The aim here is to find at which strain along [1-100] under uniaxial stress the density of NbWMo2Se8 (P-6m2) comes to 7.271 g/cm³, within 0.006 g/cm³. I answer this with r2SCAN+rVV10 calculations in VASP. Calculations can be carried out only at the following settings: -1.5, -0.75, 0, +0.75 and +1.5 %.

The first run, at 0 %, gave 7.222 g/cm³. The value obtained so far was too low. Since stretching a crystal usually lowers its density, I chose -0.75 % as the next setting, which gave 7.251 g/cm³. From a linear estimate through the last two points, the target should lie at roughly -1.27 %. I chose -1.5 % as the nearest available setting, which gave 7.282 g/cm³. Neither -1.5 % nor -0.75 % brought the result within the tolerance, although these adjacent settings bracket the target of 7.271 g/cm³. The best of the two is -1.5 %, at 7.282 g/cm³. By linear interpolation, the target would be met at approximately -1.23 %.

Below, each of the runs described above appears in the order in which I performed it.

```
strain (%)  density (g/cm³)
0                     7.222
-0.75                 7.251
-1.5                  7.282
```